At which share of P replaced by As does the volume per atom of Al3InP4 (I-42m) reach 22.21 Å³, within 0.10 Å³? We answer this with r2SCAN calculations in the unnamed code. Calculations are available only at 0, 25, 50, 75 and 100 %.

A first calculation at 75 % returns 23.48 Å³.

With the result above the target and only one point available, a run at 25 % tests the direction. It returns 22.27 Å³.

The search is complete after two runs, since this value matches the target within the tolerance.